Here the search runs over 10 crystals that contain sulfur. The aim is a band gap of 2.82 eV, within 0.10 eV, and each candidate is calculated separately with HSE06@PBE in GPAW. The structures used here are not relaxed with the present method but had been relaxed earlier with r2SCAN. What we know in advance is the mean atomic mass of each candidate, shown in the table below.

```
candidate          mean atomic mass (u)
Zn4SeS3 (P-43m)                   54.58
Mg5PbSe3S3 (Cm)                   55.15
Cd4TeSe2S (Cm)                    95.91
Zn3TeSeS (Imm2)                   72.46
Pb2SeS (P4/mmm)                  131.36
SiGeSnS6 (Cc)                     45.75
Na2S3 (Cmc2_1)                    28.43
BaS (NiAs type)                   84.70
RbLiS (P4/nmm)                    41.49
Pb6Te3Se2S (C2/m)                151.33
```

The choice is guided by what earlier results show for crystals that contain sulfur: a higher mean atomic mass usually comes with a smaller band gap.

First we calculate Zn3TeSeS, which gives 1.99 eV. Since the value is too low, the next candidate is SiGeSnS6, with a lower mean atomic mass of 45.75 u. Its result is 2.80 eV. Since the result is within the tolerance, the search has found its crystal.